Among 14 crystals that contain germanium, we seek one whose formation energy is -1.662 eV/atom, to within 0.090 eV/atom. Each candidate is calculated in turn with MACE-MPA-0, using MACE. The volume per atom of each candidate is known from earlier calculations and is listed in the following table.

```
candidate     structure  volume per atom (Å³)
Mg4SiGe3N8           P1                 12.56
Ge5C              P-62m                 19.22
Ge2BiSb3Te8          Pm                 30.88
Lu4GeSnTe2          I-4                 37.74
ZrGeSn2O8           I-4                 11.29
Cd4SiGeO8          P2/m                 11.67
ZnGa2GeO6         P-6m2                 11.36
CdAu2Pt2Ge        P-6m2                 17.56
Mn3Cd2Re3Ge4       Cmmm                 17.69
Pt2Ge          P6_3/mmc                 15.66
ZrHfGeO6           P3m1                 10.55
Ir8Si7Ge             R3                 13.37
Cu4SiGeO8          P3m1                 11.02
TaGe2              Pnma                 16.90
```

Earlier results for crystals that contain germanium show that those with a larger volume per atom mostly have a higher formation energy as well. This guides the choice of the next candidate.

The first calculation, for TaGe2, yields a formation energy of -0.170 eV/atom. As the result is too high, we proceed to ZrHfGeO6, whose volume per atom of 10.55 Å³ is smaller. The calculation gives -2.762 eV/atom. The last two results suggest, on a straight line, a volume per atom of about 13.24 Å³. We therefore calculate Ir8Si7Ge, whose volume per atom of 13.37 Å³ is the closest remaining, and obtain -0.543 eV/atom. A linear estimate from the last two results places the target near a volume per atom of 11.95 Å³. The closest remaining candidate is Cd4SiGeO8, with 11.67 Å³. It yields -1.606 eV/atom. The value is within the tolerance of the target, and this crystal is the one sought.